Selecting among crystals that contain tin by effective electron mass

Among 13 crystals that contain tin, the task is to find one with an effective electron mass of 0.326 mₑ, within 0.010 mₑ. The effective electron mass is calculated with LAK in VASP 6.6.1, one candidate at a time.

Previous calculations provide the band gap for all candidates, summarised here.

| candidate | band gap (eV) |
|---|---|
| CsSnBr3 (cubic perovskite) | 0.98 |
| KScSn2O6 (Pmm2) | 2.46 |
| Sc2ZnSnN4 (Pm) | 1.40 |
| SiSnC2 (R3m) | 1.66 |
| HfSnO3 (R3m) | 3.30 |
| Li2WSnO6 (R3) | 3.29 |
| HfSnS4 (Imma) | 1.04 |
| Cs4SnPb3Br12 (Im-3m) | 1.95 |
| Sc2Sn2O7 (C2/m) | 3.56 |
| BaSrZrSnO6 (F-43m) | 5.12 |
| ZrHfSn2O6 (Pmm2) | 1.84 |
| Ba2ZrSnO6 (P4/mmm) | 4.05 |
| GeSnO4 (P-42_1m) | 1.90 |

Among crystals that contain tin, a larger band gap has mostly gone together with a larger effective electron mass in earlier results, and the search uses this to choose the next candidate.

Starting with Cs4SnPb3Br12, the calculated effective electron mass is 0.236 mₑ. This is too low, so the next candidate has a larger band gap: KScSn2O6, whose band gap is 2.46 eV. It gives 0.328 mₑ. The result lies within the tolerance, which makes this the crystal the search set out to find.